Search over 11 crystals that contain arsenic for an effective electron mass of 0.576 mₑ, within 0.040 mₑ. Method: PBEsol. Program: VASP 6.6.1. One candidate per run.

Band gap for each candidate, from earlier calculations:

```
candidate	band gap (eV)
Al2Ga3InAs6 (Cm)	0.5
LaIn2AsO6 (P-3m1)	1.2
AgAsO2 (C2/m)	1.8
SrZn2AsP (P3m1)	0.5
Mg2GeSnAs4 (I-4)	0.6
Al2In3As4P (Cm)	0.6
GaIn2BAs4 (I-4)	0.4
Na2AsPH8O10 (Pm)	4.3
Al2BAsN4 (Cm)	0.7
Ga3InAs2P2 (Pmm2)	0.6
Ga3AlAs4 (R3m)	0.6
```

Trend for crystals that contain arsenic: larger band gap, mostly larger effective electron mass. Used to guide the search. The first candidate is Al2Ga3InAs6. Its effective electron mass is 0.043 mₑ. That is too low. So the next candidate has a larger band gap: AgAsO2, with 1.8 eV. It gives 0.589 mₑ. This crystal meets the target. Done.